### Determination of the biaxial strain in the (110) plane at which GaAlP2 (P-4m2) attains a target band gap

The question addressed was at which biaxial strain in the (110) plane the band gap of GaAlP2 (P-4m2) attains 1.93 eV, within 0.02 eV. It was answered by G0W0@PBE calculations performed with VASP. The geometries used were obtained from a preceding relaxation with PBEsol. For this search, computations are limited to the settings 0, +1.2, +2.4 and +3.6 %.

Initially, 0 % was used, and 2.21 eV was obtained. A value above the target was obtained in the first run, which used a setting at one end of the range. The search is therefore continued on the one remaining side, with +1.2 %. The result is 2.09 eV.

Drawing a straight line through the last two points yields about +2.8 % for the target. The next run was therefore performed at +2.4 %, giving 1.94 eV. The search was concluded at +2.4 %, where 1.94 eV meets the target of 1.93 eV. Altogether, three runs were needed.